# Search over strain along [0001] under uniaxial stress for a target density in InGaZnO4 (R3m)

We asked at which strain along [0001] under uniaxial stress the density of InGaZnO4 (R3m) reaches 6.68 g/cm³, to within 0.01 g/cm³, and answered this with LDA calculations in the unnamed code. The setting can take only the values -4.5, -3, -1.5 and 0 %, and no other values were available for the calculations.

We started at 0 %, which gives 6.59 g/cm³.

At this point the value is too low. It is known that stretching a crystal usually lowers its density. Following this, we chose -1.5 %, which gives 6.63 g/cm³.

Fitting a straight line to the last two points gives an estimate of about -3.4 %. The next run is at the nearest available setting, -3 %, and gives 6.66 g/cm³.

The linear estimate based on the last two runs is about -4.0 %. At -4.5 %, the nearest setting available, the result is 6.69 g/cm³.

The result falls within the tolerance, which completes the search after four runs.

The following table gives the complete list of runs, kept in the order in which they were done.

| strain (%) | density (g/cm³) |
|---|---|
| 0 | 6.59 |
| -1.5 | 6.63 |
| -3 | 6.66 |
| -4.5 | 6.69 |